### Search for a given mean nearest-neighbour distance among crystals that contain iron

The search looked for a mean nearest-neighbour distance of 2.65 Å, within 0.04 Å, among 12 crystals that contain iron. Each candidate was calculated in turn in UPET 0.3.1 at the PET-OMat-S level.

For all candidates, the mean atomic mass was known beforehand:

| candidate | mean atomic mass (u) |
|---|---|
| LiFePO4 (R-3) | 22.5 |
| Fe2PdPt (P3m1) | 103.3 |
| FeSiO3 (C2/c) | 26.4 |
| MnFeNi9Pd (P4mm) | 62.1 |
| Fe2NiPt5 (I4/mmm) | 143.2 |
| AlGaFe3 (R-3m) | 52.8 |
| Zr4In2FeCo2Ni (Amm2) | 82.7 |
| FeCo8Se4S4 (I4/mmm) | 57.1 |
| Fe3Co2Ni (P-3m1) | 57.3 |
| Fe2CS (Pmc2_1) | 38.9 |
| FeCoPt (I4mm) | 103.3 |
| MnFe3Co4B4 (Amm2) | 41.8 |

The search was guided by a trend seen earlier for crystals that contain iron: where the mean atomic mass was higher, the mean nearest-neighbour distance was mostly larger as well.

The first candidate was Fe3Co2Ni, whose mean nearest-neighbour distance came out as 2.45 Å. A candidate with a higher mean atomic mass was needed because the result was too low. Zr4In2FeCo2Ni, with 82.7 u, gave 2.66 Å. With this result the crystal sought was found, and no further candidates were calculated.